### Screening crystals of four elements for a wanted value of the formation energy

This experiment searches 11 crystals of four elements for a formation energy of -3.3043 eV/atom, allowing 0.0800 eV/atom either way. Each candidate is calculated separately with LDA, using CP2K.

The table below summarises the volume per atom for each candidate, taken from earlier calculations.

\begin{tabular}{lrr}
\hline
candidate & structure & volume per atom (Å³) \\
\hline
AlGaIn2O6 & P-6m2 & 11.1 \\
SnBiSbTe4 & P2\_1/m & 31.8 \\
YScP2O8 & I-4m2 & 10.8 \\
Al2Ga4P3N3 & P3m1 & 15.1 \\
Ca2Si2Te3S3 & C2/m & 23.5 \\
CaZn2CdO4 & P3m1 & 13.8 \\
Al3Ga2Sb3As2 & R3m & 25.8 \\
CaCd2BiAs & P3m1 & 25.7 \\
Al2GaBiAs2 & P3m1 & 25.0 \\
In4SiSnO10 & Amm2 & 13.0 \\
YSc2AlN4 & C2/m & 11.1 \\
\hline
\end{tabular}

The choice of candidates is guided by a trend seen in earlier results for crystals of four elements: where the volume per atom is larger, the formation energy is mostly higher as well.

We start with Al3Ga2Sb3As2. Its formation energy comes out as -0.2446 eV/atom. The value is too high. We move to a smaller volume per atom and take YScP2O8 (10.8 Å³), which gives -3.2849 eV/atom. The result matches the target of -3.3043 eV/atom within the tolerance, and this crystal is the one sought. The search ends after two runs.